# Which pressure gives LiBr (rock salt) the wanted longitudinal speed of sound

Runs with PBE in Quantum ESPRESSO were used to locate the pressure at which the longitudinal speed of sound of LiBr (rock salt) equals 4.6 km/s to within 0.1 km/s. Only 0, 5, 10 and 15 GPa are available as settings for the runs.

The first run is at 0 GPa and gives 3.7 km/s.

The opening run was at the limit of the settings and gave too low a value. All other settings are therefore on the same side, and 10 GPa came next. It returned 5.1 km/s.

Linearly, the last two runs point to about 6.4 GPa. The nearest setting is 5 GPa, and the calculation there gives 4.5 km/s.

That result is within the tolerance of the target, which ends the search.